The aim is to find the pressure at which Sc3GaN4 (Pmm2) has a lattice parameter b of 4.484 Å, within 0.003 Å. The runs were made with PBE in VASP 6.6.1. For this question the available settings are 0, 2, 4 and 8 GPa. No other values can be computed.

Starting at 0 GPa, the calculation gives 4.520 Å. It is known that pressure usually shortens the lattice parameters. As the value obtained so far is too high, the search moves to 2 GPa, and the result there is 4.502 Å. Following a straight line through the last two runs, the target lies near 4.0 GPa. The next run uses 4 GPa, the nearest setting, and gives 4.485 Å. This meets the target of 4.484 Å within the tolerance, and no further runs are needed.